# Which pressure gives As (I4_132) the right shortest interatomic distance

Here we're looking for the pressure that gives As (I4_132) a shortest interatomic distance of 2.323 Å, within 0.010 Å. The calculations are done with PBE in the unnamed code. The runs are limited to -2, -1, 0, 0.3, 0.7, 5, 7.5 and 10 GPa, with nothing in between.

Our first run is at 0 GPa, and it comes out at 2.473 Å. So far the result is too high. The physics helps here: pressure usually brings the atoms closer together. Following that, we pick 5 GPa, which comes out at 2.367 Å. The linear estimate from the last two runs puts the target at about 7.08 GPa. At 7.5 GPa, the nearest option, we get 2.329 Å. So we're within the tolerance, and that ends the search.

All the runs we just went through are collected below, in the order they were made.

```
pressure (GPa),shortest distance (Å)
0,2.473
5,2.367
7.5,2.329
```